Using PET-MAD-S 1.6 in UPET, we calculate the maximum zone-centre phonon frequency without LO shift of 11 crystals of space group P3m1 that contain chlorine one at a time until one comes to 211.3 cm⁻¹, within 4.0 cm⁻¹. For each candidate, the mean nearest-neighbour distance is available from previous calculations and is listed below.

```
candidate   mean nearest-neighbour distance (Å)
LiCuBrCl                                   2.38
Cu2ICl                                     2.39
Hg2PCl                                     2.54
Ca2SbCl                                    2.89
CsTiTlCl6                                  2.58
Na3BiSbCl9                                 2.63
Cd2PCl                                     2.54
Ca2BiCl                                    2.90
Ca2AsCl                                    2.83
Na2InBr2Cl                                 2.97
Ca2PCl                                     2.80
```

Earlier results for crystals of space group P3m1 that contain chlorine show that those with a larger mean nearest-neighbour distance mostly have a lower maximum zone-centre phonon frequency without LO shift, and we use this to guide the choice. The first candidate is Ca2SbCl, and its maximum zone-centre phonon frequency without LO shift comes out as 238.9 cm⁻¹. To bring the result down, we choose Na2InBr2Cl, whose mean nearest-neighbour distance is larger at 2.97 Å. The calculation gives 197.6 cm⁻¹. Drawing a straight line through the last two points, we expect the target at a mean nearest-neighbour distance of roughly 2.94 Å. Ca2BiCl, with 2.90 Å, is nearest among those left. Its result is 233.5 cm⁻¹. The results so far and the rule that guided the search indicate that the crystal we are after should have a mean nearest-neighbour distance between 2.90 Å and 2.97 Å. None of the untried candidates falls in that range, so the search ends here without a match. The closest result was that of Na2InBr2Cl, at 197.6 cm⁻¹.